Among 9 crystals of two elements, we want one whose density of states near the Fermi level is 0.50 states/eV per atom, within 0.03 states/eV per atom. The density of states near the Fermi level is calculated for each candidate in turn, with r2SCAN+SOC in the unnamed code. Before these calculations, the structures were relaxed with a different method, PBEsol. We already have the mean atomic mass for all candidates, as shown in the table.

\begin{tabular}{lrr}
\hline
candidate & structure & mean atomic mass (u) \\
\hline
Al2Sn & P6\_222 & 57.6 \\
YC2 & P6/mmm & 37.6 \\
LuN2 & fluorite & 67.7 \\
Ga3Au & I4/mmm & 101.5 \\
LaAg2 & Imma & 118.2 \\
Si5Pb3 & Amm2 & 95.3 \\
Ta3V & P2/m & 148.4 \\
PtMo & Pmma & 145.5 \\
TiPt & Pmma & 121.5 \\
\hline
\end{tabular}

Earlier work on crystals of two elements gives a useful rule of thumb: higher mean atomic mass, mostly higher density of states near the Fermi level. That is what steers the next pick. For the first candidate, TiPt, the density of states near the Fermi level is 0.82 states/eV per atom. Too high. Next is Si5Pb3, whose mean atomic mass is lower at 95.3 u, and it gives 0.25 states/eV per atom. A linear estimate from the last two points lands at about 106.8 u for mean atomic mass. The closest remaining candidate is Ga3Au (101.5 u), which gives 0.38 states/eV per atom. We fell short, so the next pick has a higher mean atomic mass. That is LaAg2, with 118.2 u, giving 0.77 states/eV per atom. Closing note on this search. The results so far, read together with the guiding rule, put the mean atomic mass of the wanted crystal between 101.5 u and 118.2 u. Among the candidates not yet tried, none has a mean atomic mass in that range. Nearest so far: 0.38 states/eV per atom, for Ga3Au.